## Finding the share of K replaced by Na that gives K3TaNb2O9 (Amm2) a chosen lattice parameter a

This record follows a search for the share of K replaced by Na that brings the lattice parameter a of K3TaNb2O9 (Amm2) to 3.9325 Å, within 0.0040 Å. All runs used PBEsol in VASP. Results can be looked up for the settings 0, 33.3, 66.7 and 100 %, but not for any intermediate setting.

A first calculation at 100 % yields 3.9247 Å. With the first run at the edge of the range and its value too low, there is just one direction left. We continue with 66.7 % and obtain 3.9432 Å. Neither 66.7 % nor 100 %, which are adjacent settings, gives a result within the tolerance, although 3.9325 Å falls between their results. Of the two, 100 % is closer, with 3.9247 Å. A linear estimate places the crossing at about 86 %.